A longitudinal speed of sound of 3.82 km/s, within 0.07 km/s, is the target of this search among 10 crystals that contain magnesium. For each candidate, the longitudinal speed of sound is obtained from a separate PET-MAD-S 1.6 calculation in UPET 0.3.1. The mean atomic mass of each candidate is already known and is listed in the following table.

```
candidate	structure	mean atomic mass (u)
MgSnO3	R-3	38
Mg4TeS3	P3m1	40
Mg3Sn	P6_3/mmc	48
MgCdTeSe	P3m1	86
MgCd3Se2S2	P3m1	73
Mg5HgTe3S3	P3m1	67
MgZnSnSe4	I-4	75
MgSnTeC	R3m	71
Mg3ZnCd2Se3S3	Cm	58
MgCdSe2	P-4m2	74
```

Earlier results for crystals that contain magnesium show that those with a higher mean atomic mass mostly have a lower longitudinal speed of sound. This is used to guide the choice of candidates.

The first candidate is Mg3ZnCd2Se3S3, for which a longitudinal speed of sound of 4.57 km/s is obtained.

A higher mean atomic mass is sought in the next candidate because the last result lies above the target. This leads to MgSnTeC, with 71 u, which gives 3.85 km/s.

With this result inside the tolerance, the crystal is identified as the one sought, after two runs.